**Searching crystals of three elements for a given effective hole mass**

Among 11 crystals of three elements, which one has an effective hole mass of 0.40 mₑ to within 0.05 mₑ? I find out by calculating candidates one by one with PBE, in the unnamed plane-wave code.

From earlier calculations, the candidates have the band gaps shown here.

```json
[
  {"candidate": "SiGeO4", "structure": "Cmmm", "band gap (eV)": 2.72},
  {"candidate": "ScInN2", "structure": "P4/nmm", "band gap (eV)": 0.55},
  {"candidate": "ZrHfO4", "structure": "P4/mmm", "band gap (eV)": 3.30},
  {"candidate": "MgPbS2", "structure": "P3m1", "band gap (eV)": 1.24},
  {"candidate": "HfTi3S8", "structure": "I-42m", "band gap (eV)": 0.33},
  {"candidate": "GeSn3F8", "structure": "C2", "band gap (eV)": 3.44},
  {"candidate": "Sc3AlN4", "structure": "C2/m", "band gap (eV)": 0.35},
  {"candidate": "BaNb2O6", "structure": "P-31m", "band gap (eV)": 3.43},
  {"candidate": "HfTi3O8", "structure": "Immm", "band gap (eV)": 1.99},
  {"candidate": "Si3PbO8", "structure": "Cmmm", "band gap (eV)": 1.53},
  {"candidate": "GeSnC2", "structure": "P6_3mc", "band gap (eV)": 1.21}
]
```

The choice is guided by a trend seen earlier for crystals of three elements. Where the band gap is larger, the effective hole mass is mostly larger as well.

Beginning with ScInN2, I get 0.51 mₑ.

The value exceeds the target. Next comes Sc3AlN4, with a smaller band gap of 0.35 eV, and it gives 0.41 mₑ.

The search is complete after two runs, since this is the crystal sought.